Exercise: at which strain along [0001] under uniaxial stress does the mean nearest-neighbour distance of Ga2AsP (R3m) reach 2.4318 Å, within 0.0010 Å? We answer this with calculations using PET-OMat-S in UPET. The allowed settings are 0, +0.8, +1.6 and +2.4 %. We cannot run a calculation at any other setting.

The first run is at 0 %. It gives 2.4111 Å.

The value so far is too low. We know that stretching a crystal usually moves its atoms apart. So the next setting is +0.8 %, on the side this points to. It gives 2.4178 Å.

Fit a straight line to the last two points. The target falls at about +2.47 %. So the next run is at +2.4 %. It gives 2.4320 Å.

This meets the target of 2.4318 Å within the tolerance. The search took three runs.